For ZrHfS4 (P-3m1), we look for the biaxial strain in the (0001) plane that brings the mean nearest-neighbour distance to 2.5617 Å, allowing a tolerance of 0.0020 Å. Each run is a SevenNet-l3i5+D3(BJ) calculation in SevenNet. Only the following settings can be computed: 0, +1.5, +3 and +4.5 %.

We begin at 0 %, which gives 2.5510 Å.

The result is too low. Physics helps with the next choice here: stretching a crystal usually moves its atoms apart. Following this, we move to +1.5 %, which gives 2.5621 Å.

That lies close enough to the target of 2.5617 Å, and the search is complete after two runs.